The aim is to identify, among 8 crystals of space group R3m that contain sulfur, a crystal with a minimum direct gap of 0.59 eV within 0.07 eV, calculating the minimum direct gap of one candidate after another with TPSS in VASP. All structures were first relaxed with r2SCAN, and the properties were then calculated on those geometries.

For each candidate, the table gives the mean atomic mass, which is known in advance.

```
candidate	mean atomic mass (u)
Cd8Se5S3	86.89
Ge4SnTe2S3	76.06
ZnS	48.72
ScGe3H3S6	35.25
Mg8Se5S3	42.84
CdPbTeS	119.82
Cd2SnPb2S5	91.82
Zn8Se5S3	63.38
```

Earlier results for crystals of space group R3m that contain sulfur show that those with a higher mean atomic mass mostly have a smaller minimum direct gap, and this guides the choice of candidates.

The first candidate is Zn8Se5S3, with a calculated minimum direct gap of 1.57 eV.

The value is too high, which points to a higher mean atomic mass. The next choice, Cd8Se5S3 at 86.89 u, yields 0.80 eV.

By a linear estimate from the last two results, the target corresponds to a mean atomic mass near 93.30 u. The closest remaining candidate is Cd2SnPb2S5 (91.82 u), which yields 0.60 eV.

The value is close enough to the target of 0.59 eV, so the search ends with this crystal.